We searched for the pressure that brought the minimum direct gap of MgHgTe2 (I-42d) to 1.25 eV, within 0.01 eV, using EV93 calculations in VASP. All structures used here had first been relaxed with r2SCAN. Only the settings 0, 1, 2 and 3 GPa were accessible to the calculations.

At 2 GPa, the first calculation gave 1.43 eV. Because the value was too high and one run could not tell the direction, the next run was placed at 0 GPa. It gave 1.25 eV. This met the requirement, and no further runs were made.